Candidates: 10 crystals of space group Cm. Target band gap: 0.7 eV, within 0.1 eV. Method: HSE06 in VASP, one candidate at a time. Structure relaxation used a different method: PBEsol. Each candidate's mean atomic mass is listed below. No calculation is needed for it.

| candidate | mean atomic mass (u) |
|---|---|
| Sn4Te3S5 | 84.8 |
| Si3GeSn2 | 65.7 |
| AlIn3Sb2P2 | 84.6 |
| Ge2Bi2Te5 | 133.5 |
| Al2GaSb3 | 81.5 |
| Mg6BiSb3 | 72.0 |
| HfCd2SnO6 | 61.8 |
| Zn4Te3S | 84.5 |
| AlIn3As2P2 | 72.9 |
| Sc2FeBiO6 | 45.1 |

For crystals of space group Cm, mean atomic mass and band gap tend to move in opposite directions. Earlier results show a higher mean atomic mass mostly paired with a smaller band gap. This steers the choice. The opening candidate, Ge2Bi2Te5, yields 0.4 eV. The value lies below the target. A candidate with a lower mean atomic mass is needed. Sn4Te3S5, at 84.8 u, gives 0.0 eV. Against expectation, Sn4Te3S5 moved the result away from the target. The mean atomic mass does not explain everything. With the value too low, Mg6BiSb3 is chosen next for its lower mean atomic mass of 72.0 u. The calculation returns 0.5 eV. A straight line through the last two results points to a mean atomic mass of roughly 66.9 u. Among those left, Si3GeSn2 is nearest with 65.7 u. Its result is 0.8 eV. This is the crystal sought. The search ends.